**Finding a crystal with the right formation energy among crystals of space group Ccc2**

Let's find a crystal among 12 crystals of space group Ccc2 whose formation energy is -2.33 eV/atom, within 0.04 eV/atom. We run VASP with PBE+U on one candidate at a time.

The table below gives the mean atomic mass of each candidate, which we know in advance.

| candidate | mean atomic mass (u) |
|---|---|
| MgCoBO4 | 22.6 |
| SrCrBO4 | 30.6 |
| CaFeBO4 | 24.4 |
| FeHgBO4 | 47.3 |
| NiPbBO4 | 48.7 |
| MnGaBO4 | 28.5 |
| MgMnBO4 | 22.0 |
| CaAlFeO4 | 26.7 |
| SrNiCO4 | 31.8 |
| MgGaFeO4 | 30.6 |
| CaCoCO4 | 25.0 |
| CaCoBO4 | 24.8 |

Among crystals of space group Ccc2, earlier results show that a higher mean atomic mass mostly comes with a higher formation energy. This guides which candidate we try next.

We begin with NiPbBO4. The calculation gives -1.74 eV/atom. Too high. SrNiCO4, whose mean atomic mass is 31.8 u, is lower in mean atomic mass and gives -2.12 eV/atom. A straight line through the two latest results crosses the target at a mean atomic mass of about 22.5 u. So we pick MgCoBO4, with 22.6 u, and get -2.32 eV/atom. So this crystal is the one we wanted, and we are done.